In this exercise, we look for the pressure at which MgGeO3 (I4/mcm) has a lattice parameter c of 7.3673 Å, to within 0.0040 Å. The calculations use PBE in VASP 6.6.1. Keep in mind that runs exist for 0, 2.5, 5, 7.5 and 10 GPa only.

The calculation at 0 GPa comes out at 7.3845 Å.

We move to 2.5 GPa, since the value so far is too high and pressure usually shortens the lattice parameters. This run gives 7.3646 Å. The result is within the tolerance, and the search is finished after two runs.